**Screening crystals that contain beryllium for a chosen minimum direct gap**

We now ask which of 11 crystals that contain beryllium has a minimum direct gap of 8.488 eV, within 0.200 eV, calculating the minimum direct gap for one candidate at a time with r2SCAN in GPAW. The geometries entering these calculations come from a prior relaxation with PBEsol. For each candidate the mean atomic mass is already known, as the following table shows.

```json
[
  {"candidate": "BeCd3SeS3 (P3m1)", "mean atomic mass (u)": 65},
  {"candidate": "Zn3BeS4 (P3m1)", "mean atomic mass (u)": 42},
  {"candidate": "BeTe3 (P-42_1m)", "mean atomic mass (u)": 98},
  {"candidate": "Zn3BeSe4 (P3m1)", "mean atomic mass (u)": 65},
  {"candidate": "BeCdSeS (Pmm2)", "mean atomic mass (u)": 58},
  {"candidate": "RbBe2BO3F2 (R32)", "mean atomic mass (u)": 22},
  {"candidate": "CaBe2As2 (P-3m1)", "mean atomic mass (u)": 42},
  {"candidate": "BePbSeS (R3m)", "mean atomic mass (u)": 82},
  {"candidate": "Zn3BeTe4 (P3m1)", "mean atomic mass (u)": 89},
  {"candidate": "Be4TeO7 (F-43m)", "mean atomic mass (u)": 23},
  {"candidate": "BeO (wurtzite)", "mean atomic mass (u)": 13}
]
```

For crystals that contain beryllium, earlier results suggest that the mean atomic mass and the minimum direct gap tend to move in opposite directions: a higher mean atomic mass mostly comes with a smaller minimum direct gap. This helps us choose among the candidates.

1. For the first candidate, RbBe2BO3F2, the minimum direct gap comes to 6.762 eV.
2. Since the value is too low, the search turns to a lower mean atomic mass, choosing BeO (13 u). It gives 8.498 eV.

That falls within the tolerance, so the search ends here with this crystal after two runs.